Using SevenNet-l3i5 in SevenNet 0.13.0, we search for the biaxial strain in the (0001) plane at which the density of Cd2TeSe (P3m1) equals 5.25 g/cm³ to within 0.01 g/cm³. The only settings at which we can run the calculation are 0, +0.75, +1.5 and +2.25 %.

The search opens with a run at 0 %, which gives 5.39 g/cm³. So far the result is too high. Physics tells us that stretching a crystal usually lowers its density, and following that hint we move to +0.75 %, where the value comes out at 5.35 g/cm³.

By a linear estimate from the last two runs, the target should lie at about +2.62 %. The run at +2.25 %, the nearest setting available, gives 5.25 g/cm³. This meets the target of 5.25 g/cm³ within the tolerance, which brings the search to an end.